Searching among crystals of four elements for a prescribed minimum direct gap

We seek, among 11 crystals of four elements, a crystal with a minimum direct gap of 0.501 eV to within 0.050 eV. Each candidate is calculated in turn with r2SCAN+rVV10, using VASP. Before these calculations were made, the structures had been relaxed with a different method, rVV10.

Each candidate's mean atomic mass is known beforehand, as the following table shows.

```
candidate           mean atomic mass (u)
SnBiSbSe4 (R3m)                   109.33
GeBiSb3Te7 (P3m1)                 128.34
GeBiSbTe4 (R3m)                   130.54
Ba2NbBiO6 (Pmm2)                   67.25
ZrSnSeS3 (P3m1)                    64.18
WMoTe2S2 (P3m1)                    99.85
GeBi2Sb2S7 (P3m1)                  79.88
GeBi2Sb2Se7 (P3m1)                107.24
GeBi2Te2S2 (R3m)                  115.70
GeBi3SbTe7 (P3m1)                 142.88
GeSb2Te2Se2 (R3m)                 104.18
```

Earlier results for crystals of four elements show that those with a higher mean atomic mass mostly have a smaller minimum direct gap. This guides the choice among the candidates.

Taking ZrSnSeS3 as the first candidate, we obtain a minimum direct gap of 1.576 eV. This is too high, so a crystal with a higher mean atomic mass comes next: GeSb2Te2Se2, whose mean atomic mass is 104.18 u. It gives 0.472 eV. This meets the target 0.501 eV within the tolerance, and the search among the crystals concludes after two runs.